Here's the question. At what strain along [001] under uniaxial stress does the density of Co2PdPtO4 (C2/m) reach 9.50 g/cm³, within 0.01 g/cm³? We answer it with PET-OMat-S calculations in UPET. Runs are possible at 0, +1, +2 and +3 %. That's the full list.

Let's begin at 0 %. We get 9.56 g/cm³. Our value is too high. Because stretching a crystal usually lowers its density, the next step is +1 %. It gives 9.50 g/cm³. Close enough to 9.50 g/cm³. We can stop.